Finding the biaxial strain in the (001) plane at which TiTaMo4 (P2/m) reaches a target volume per atom

At which biaxial strain in the (001) plane the volume per atom of TiTaMo4 (P2/m) comes to 15.80 Å³, within 0.02 Å³, is settled here by calculations with PET-OMAD-S in UPET. Within this work, runs are possible at -1.5, -0.75, 0, +0.75 and +1.5 % and at no other settings.

A first run is made at 0 % and gives 15.65 Å³. It is known that stretching a crystal usually gives it more volume. With the present value too low, the next run therefore uses +0.75 %, which yields 15.76 Å³. The last step went the right way but not far enough, so the next run is at +1.5 %, further on. It gives 15.87 Å³. Neither of the adjacent settings +0.75 % and +1.5 % meets the tolerance, although the target of 15.80 Å³ lies between their results. The closest result belongs to +0.75 %, with 15.76 Å³. A linear estimate between the two puts the crossing at roughly +1.02 %.